# Searching crystals of space group Fmmm for a target density of states near the Fermi level

Which of 14 crystals of space group Fmmm had a density of states near the Fermi level of 0.865 states/eV per atom, within 0.050 states/eV per atom? To find out, we calculated the density of states near the Fermi level of one candidate at a time, using LDA (VWN) in FLEUR MaX-R8.1. Before these calculations, the crystal structures had been relaxed with PBEsol.

The mean atomic mass of each candidate was known beforehand and is listed below.

| candidate | mean atomic mass (u) |
|---|---|
| FeNiB | 42 |
| TiMo6 | 89 |
| CoW2 | 142 |
| Re2W | 185 |
| CoRu2 | 87 |
| Fe2Co | 57 |
| AlW2 | 132 |
| TiW2 | 139 |
| FeCoB | 42 |
| ReMo2 | 126 |
| Ta2WMo2 | 148 |
| WMo2 | 125 |
| Fe3Ni2 | 57 |
| Mn2Co | 56 |

Our choice was guided by earlier results for crystals of space group Fmmm. In those, a higher mean atomic mass had mostly come with a lower density of states near the Fermi level.

We began with Fe2Co and obtained a density of states near the Fermi level of 0.960 states/eV per atom. The result was above the target. We therefore picked CoRu2, with a higher mean atomic mass of 87 u, and got 1.751 states/eV per atom. With CoRu2 the value went the wrong way, even though the rule of thumb said otherwise. The mean atomic mass was clearly not the only factor. We kept searching. Since the value was too high, the next candidate needed a higher mean atomic mass. We took Re2W (185 u), which gave 0.915 states/eV per atom. The value lay within the tolerance, so this crystal was the one, and the search was complete after three runs.